### Locating a wanted formation energy among crystals of space group P-42m

Here the question is which of 9 crystals of space group P-42m reaches a formation energy of −2.9848 eV/atom, within 0.0400 eV/atom. We answer it by calculating one candidate after another with SevenNet-0 in SevenNet.

The following table reports the volume per atom of each candidate as known from earlier calculations.

```
candidate  volume per atom (Å³)
Al4SbAsP2                23.279
InAgO                    20.906
ZrHf2SnO8                11.524
ZrCoAs                   17.270
Zr3HfSe8                 23.811
In4SbAsP2                29.575
Zn2CdSb2                 27.697
Ga4SbAsP2                23.286
YGa2InN4                 14.464
```

Among crystals of space group P-42m, a larger volume per atom mostly goes with a higher formation energy, as earlier results show. The search uses this to pick candidates.

First in line is YGa2InN4, with a calculated formation energy of −0.5011 eV/atom. Since the value is too high, the search moves to ZrHf2SnO8, whose volume per atom is smaller at 11.524 Å³. Its result is −2.9916 eV/atom. This crystal is the one the search looks for, so the search ends.